## Screening crystals that contain gold for a target mean nearest-neighbour distance

This search looks for a crystal with a mean nearest-neighbour distance of 3.02 Å, within 0.01 Å, among 13 crystals that contain gold. Each candidate in turn gets an r2SCAN calculation in GPAW.

The table below lists the known mean atomic mass for every candidate.

| candidate | structure | mean atomic mass (u) |
|---|---|---|
| Au4PbBi | F-43m | 201 |
| TiAu | P4/nmm | 122 |
| InAuBi | P4/nmm | 174 |
| CdAu3 | Fm-3m | 176 |
| Au5Sn | F-43m | 184 |
| Cu5AuSn2 | Amm2 | 94 |
| ZnAu | Fd-3m | 131 |
| In6Ni2CuAg3Au3 | R3 | 119 |
| K2AuSbCl6 | Fm-3m | 61 |
| CuAu3Sn2 | Immm | 149 |
| ScAuGe | half-Heusler | 105 |
| La2MgAu2Sn | P3m1 | 136 |
| AgAu2PSe4 | I-42m | 106 |

Earlier results for crystals that contain gold show that those with a higher mean atomic mass mostly have a larger mean nearest-neighbour distance. This guides the choice of the next candidate. For the first candidate, InAuBi, the calculation yields a mean nearest-neighbour distance of 2.92 Å. Since the value is too low, the next choice is Au4PbBi, with a higher mean atomic mass of 201 u. The calculation returns 3.02 Å. With this result, the crystal matches the target, and the search finishes.